The strain normal to the plane of Pt4Ru (I4/mmm) as a function of biaxial strain in the (001) plane: work so far

We want to find the biaxial strain in the (001) plane at which the strain normal to the plane of Pt4Ru (I4/mmm) comes to 1.64 %, to within 0.20 %, using PBE calculations in VASP 6.6.1. The setup allows runs at -1.5, -0.75, +0.75 and +1.5 % only, and nothing in between.

A first run at -0.75 % yields 0.85 %. Our current value was too low. Physics helps here: a crystal that is stretched in a plane usually gets thinner across it. That fixes the side of the next setting, -1.5 %, and the run there gave 1.70 %. This result is inside the tolerance, so the search is complete. An interpolation between the runs puts the exact value of 1.64 % at about -1.447 %.